Problem: at which thickness of a film with (110) faces does the ionisation energy of ZnBeO2 (I-42d) reach 7.647 eV, to within 0.005 eV? We answer this with HSE06@PBE calculations in GPAW 26.7.0. Keep in mind that the geometries come from a PBE relaxation carried out beforehand. Keep in mind that calculations are available only at 4.6, 6.1, 7.6 and 9.1 Å, so the answer has to be one of these settings.

A first run at 7.6 Å gives 7.678 eV.

This is too high, and one run does not tell us which way to go. A second run at 4.6 Å gives 7.647 eV.

That is close enough to the target of 7.647 eV, and the search ends after two runs.